Using VASP at the r2SCAN level, we search for the biaxial strain in the (0001) plane at which ScAlN2 (P3m1) attains a volume per atom of 12.26 Å³, to within 0.03 Å³. Runs are available exclusively at -3, -1.5, 0, +1.5 and +3 %, and no intermediate settings were examined.

The first calculation, at 0 %, gives 12.39 Å³. The present value is too high. Because stretching a crystal usually gives it more volume, the appropriate next setting is -3 %, and this yields 12.03 Å³.

A linear estimate based on the last two runs places the target near -1.1 %. The closest setting available is -1.5 %, which yields 12.24 Å³. The target is reproduced within the tolerance, and the search terminates at this point.

The runs described above are listed below in the order in which they were carried out.

```
strain (%)  volume per atom (Å³)
0                          12.39
-3                         12.03
-1.5                       12.24
```